The aim here is to find, among 10 crystals of space group R3m, one with an elastic constant C11 of 192.89 GPa to within 9.00 GPa. Each candidate gets its own PBE calculation in the unnamed plane-wave code, one after the other.

The table below collects the mean nearest-neighbour distance of each candidate, taken from earlier calculations.

\begin{tabular}{lr}
\hline
candidate & mean nearest-neighbour distance (Å) \\
\hline
ZnGaTlO4 & 2.02 \\
ZnAlTlO4 & 1.98 \\
GaAlAs2 & 2.48 \\
CsRbPtBr3Cl3 & 2.72 \\
ZnInTlO4 & 2.10 \\
GaInBiP & 2.54 \\
GaBP2 & 2.08 \\
GeSnC2 & 2.04 \\
CaZnAsI & 2.79 \\
B4P3N & 1.82 \\
\hline
\end{tabular}

In earlier results for crystals of space group R3m, those with a larger mean nearest-neighbour distance have tended to show a lower elastic constant C11, and we use that to choose the next candidate.

The first candidate is ZnAlTlO4, and it gives 207.48 GPa. That is too high, so we moved to a crystal with a larger mean nearest-neighbour distance: GeSnC2, at 2.04 Å. It gives 292.23 GPa. With GeSnC2, the value went the wrong way. So the mean nearest-neighbour distance is only part of the picture, and we continue. To bring the value down to the target, we chose a crystal with a larger mean nearest-neighbour distance, namely GaAlAs2 at 2.48 Å. The result is 125.06 GPa. Too low. Going to a smaller mean nearest-neighbour distance, we tried ZnInTlO4 (2.10 Å) and got 179.70 GPa. That is too low, so we moved to a crystal with a smaller mean nearest-neighbour distance: GaBP2, at 2.08 Å. It gives 198.59 GPa. That matches the target of 192.89 GPa, so this crystal is our answer and the search is done.